## Finding the biaxial strain in its plane that gives MoO3 (single layer) the wanted minimum direct gap

Task: find the biaxial strain in its plane at which the minimum direct gap of MoO3 (single layer) reaches 2.33 eV, within 0.03 eV. Calculations use PBEsol in Quantum ESPRESSO. The calculations cover -1.2, 0, +1.2 and +2.4 %. No other settings are available.

First run, at +1.2 %: 2.73 eV. Above target. We try -1.2 % to learn which way to move. It gives 2.34 eV. That meets the target of 2.33 eV within the tolerance. No further runs are needed.